**Search over share of Cl replaced by Br for a chosen lattice parameter a of CuCl (zinc blende)**

Question: at which share of Cl replaced by Br does the lattice parameter a of CuCl (zinc blende) reach 5.43 Å, within 0.01 Å? Answered with r2SCAN calculations in the unnamed code. Only the settings 0, 25, 50, 75 and 100 % are open for runs.

First run at 100 %: 5.66 Å. With the first run at one end of the range and its value too high, there is only one direction left to search. 50 % comes next and yields 5.51 Å. The last two points put the target near 23 % on a straight line. Run at 25 %, the nearest available, gives 5.43 Å. That lies close enough to the target of 5.43 Å, and the search stops here after three runs.

Runs, in the order made:

```
share replaced (%)  a (Å)
100                  5.66
50                   5.51
25                   5.43
```